Target: a mean nearest-neighbour distance of 2.934 Å within 0.030 Å, among 12 crystals that contain silver. Each candidate was calculated individually with MACE-MPA-0 using MACE. Known values of the mean atomic mass for the candidates are as follows.

```
candidate  structure  mean atomic mass (u)
AlNiCu2Ag         Pm                  64.1
CuAg2AsS4      I-42m                  60.3
InAgO           Cmme                  79.6
InAgSnO4      Pmc2_1                  57.9
Ag3Au3Sn2       Amm2                 144.0
Ta2Ag3        I4/mmm                 137.1
NiAgAsBr         R3m                  80.3
TlAgSe2        I-4m2                 117.5
In2CuAgS4        I-4                  66.2
Al7GaAg4         R3m                  57.5
InAg2           R-3m                 110.2
Cu3Ag3Sn2        R3m                  94.0
```

Earlier results for crystals that contain silver show that those with a higher mean atomic mass mostly have a larger mean nearest-neighbour distance. This trend guided the choice of candidates.

The search starts with AlNiCu2Ag, which gives 2.582 Å.

To raise the result, a candidate with a higher mean atomic mass was selected: Cu3Ag3Sn2, with 94.0 u. It gives 2.744 Å.

A straight line through the last two points reaches the target at a mean atomic mass of about 129.1 u. Among the candidates not yet calculated, Ta2Ag3 (137.1 u) is closest and yields 2.813 Å.

The result is too low. The next candidate, Ag3Au3Sn2, has a higher mean atomic mass (144.0 u) and gives 2.953 Å.

This crystal is the one sought, and the search ends after four runs.